This search varies the pressure for Y2Sc2AlN5 (R3m) until its lattice parameter c comes within 0.05 Å of 38.54 Å. Each run uses PBEsol in CP2K 2026.2. Runs are possible only at 0, 5, 10, 15 and 20 GPa.

The first run, at 0 GPa, gives 39.36 Å. With the value too high, the search turns to 5 GPa, because pressure usually shortens the lattice parameters. The run gives 39.06 Å. By a straight line through the two latest runs, the target falls at about 13.7 GPa. The closest setting, 15 GPa, yields 38.52 Å. The value falls within the tolerance. No further run is needed.